Setting the uniaxial stress of FeNi6Pt (P4/mmm) by strain along [001] under uniaxial stress

At which strain along [001] under uniaxial stress does the uniaxial stress of FeNi6Pt (P4/mmm) reach 2.3 GPa, within 0.2 GPa? Calculations with PBE in VASP answer this question. Only the following settings are available for the runs: -1.5, -0.75, +0.75 and +1.5 %.

The search begins at -0.75 %, which gives -1.2 GPa.

It is known that more stretching needs more tensile stress. As the current value is too low, the next setting is +1.5 %, and it gives 2.4 GPa.

With this, the search is complete after two runs.

An interpolation between the runs places exactly 2.3 GPa at about +1.438 %.